Si (diamond): adjusting strain along [110] under uniaxial stress to reach a chosen volume per atom

At which strain along [110] under uniaxial stress does the volume per atom of Si (diamond) come to 19.77 Å³, within 0.03 Å³? We answer this with SCAN runs in GPAW. The setup allows runs at -2.4, -1.2, 0, +1.2 and +2.4 % and at no other settings.

The run at 0 % gives 20.06 Å³.

The current value is too high. Because stretching a crystal usually gives it more volume, the search continues with −2.4 % and gets 19.77 Å³.

That lies close enough to 19.77 Å³, and the search ends after two runs.